### Crystals that contain tungsten: selecting by formation energy

Which of these 14 crystals that contain tungsten has a formation energy of -1.06 eV/atom, within 0.04 eV/atom? Each candidate is calculated in turn, with PBE+D3(BJ) in VASP.

Earlier calculations give the volume per atom of each candidate:

| candidate | structure | volume per atom (Å³) |
|---|---|---|
| ZrWSe2S2 | Pm | 20.66 |
| WMoSe4 | Cc | 19.80 |
| Ti2WMoS8 | P3m1 | 17.79 |
| W2TeSe3 | P2_1/m | 21.08 |
| W3MoSe5S3 | P3m1 | 18.88 |
| ReWSe4 | P2_1/m | 20.21 |
| HfWSe2S2 | P3m1 | 20.50 |
| ReWTe3S | P3m1 | 21.77 |
| TiRe2WTe8 | Pm | 24.12 |
| ZrWSe2S2 | P3m1 | 20.61 |
| W3MoTe2Se5S | Pm | 20.72 |
| TiNbW2S8 | P3m1 | 17.88 |
| NbW2MoSe8 | P3m1 | 20.12 |
| HfWO4 | P-6m2 | 12.39 |

The choice rests on earlier results for crystals that contain tungsten. In these, the volume per atom and the formation energy mostly rise together.

TiRe2WTe8 is calculated first. It gives -0.17 eV/atom. The last result is too high. So a crystal with a smaller volume per atom is next: NbW2MoSe8, with 20.12 Å³. It gives -0.65 eV/atom. Linear estimate from the last two results: a volume per atom of about 16.70 Å³. The nearest remaining candidate is Ti2WMoS8 (17.79 Å³). Result: -1.11 eV/atom. The last two results define a straight line. It meets the target near a volume per atom of 18.04 Å³. Closest left: TiNbW2S8, at 17.88 Å³, giving -1.07 eV/atom. That is close enough to -1.06 eV/atom. This crystal is the answer.